## Tuning the in-plane stress of W3MoO12 (I4mm) by biaxial strain in the (110) plane

The aim is to find the biaxial strain in the (110) plane that brings the in-plane stress of W3MoO12 (I4mm) to 1.895 GPa, to within 0.500 GPa. Each run is a calculation with r2SCAN in VASP. Calculations are available only at -2, -1, +1 and +2 %.

Starting at -2 %, the result is -5.170 GPa. So far the value is too low. It is known that more stretching needs more tensile stress, and this points to +1 % as the next setting. The calculation there gives 2.163 GPa. The result is within the tolerance, and with that the search is complete after two runs. By interpolation between the runs, the setting for exactly 1.895 GPa is about +0.89 %.